The goal is to find the biaxial strain in the (001) plane that brings the strain normal to the plane of Na2PtO2 (Immm) to 1.23 %, with a tolerance of 0.20 %. Each run is a PET-OMAD-S calculation in UPET. The settings you can choose from are -2.4, -1.2, +1.2 and +2.4 %, and nothing in between can be run.

We start at -2.4 % and get 2.10 %. We move to -1.2 %, since the value so far is too high and a crystal that is stretched in a plane usually gets thinner across it. This run gives 1.23 %. This lies within the tolerance of the target, so no further runs are needed.